We searched for the strain along [100] under uniaxial stress that gave Cu2SiS3 (Cmc2_1) a uniaxial stress of 1.33 GPa, within 0.20 GPa. The calculations used LDA in CP2K. Runs were possible only at -2, -1, +1 and +2 %.

The first run was at +2 %. It gave 2.38 GPa. The current value was too high. The next step followed from the fact that more stretching needs more tensile stress. We chose +1 %. It gave 1.19 GPa.

That fell within the tolerance. No further run was needed. By interpolation, exactly 1.33 GPa corresponded to about +1.12 %.